To identify which of 10 films that contain gallium has an ionisation energy of 6.5 eV within 0.1 eV, we compute the ionisation energy of individual candidates sequentially with LDA in VASP. All calculations were performed on structures previously relaxed at the PBEsol level. Earlier calculations provide the band gap for every candidate, as summarised in the following table.

| candidate | crystal structure | film | band gap (eV) |
|---|---|---|---|
| LiGaS2(010) | Pna2_1 | 15.8 Å | 2.77 |
| LiGaO2(001) | I4_1/amd | 10.7 Å | 1.51 |
| Ga2SbAs(11-20) | R3m | 4.2 Å | 1.12 |
| GaBSb2(11-20) | R3m | 8.0 Å | 0.27 |
| ScGaHgO4(11-20) | R3m | 8.3 Å | 1.54 |
| AlGaSbAs(11-20) | P3m1 | 8.4 Å | 1.11 |
| GaAs(11-20) | wurtzite | 8.0 Å | 1.30 |
| ScGaN2(11-20) | P3m1 | 5.0 Å | 1.51 |
| AlGa2In2P5(11-20) | R3m | 7.9 Å | 1.21 |
| Ga2HgSe2(010) | C2/m | 9.3 Å | 0.75 |

For films that contain gallium, prior data suggest that the band gap and the ionisation energy rise together: a larger band gap mostly coincides with a higher ionisation energy. This relation is used to guide the search.

The search starts with LiGaO2(001), which gives 5.9 eV. This result is too low, so a crystal with a larger band gap is chosen next: LiGaS2(010), with a band gap of 2.77 eV. It gives 6.5 eV. Accordingly, this is the crystal in question, and the search ends here.